At what biaxial strain in the (001) plane does the mean nearest-neighbour distance of B2SbAs (P-4m2) reach 2.1636 Å, within 0.0020 Å? Calculations with PBEsol in Quantum ESPRESSO answer the question. The calculations could be run only at 0, +1.2, +2.4 and +3.6 %.

We start at 0 %. The result is 2.1375 Å.
A known effect guides the next step: stretching a crystal usually moves its atoms apart. The value so far is too low. So the search moves to +2.4 %. That run gives 2.1646 Å.
That counts as a match for 2.1636 Å. The search stops after two runs.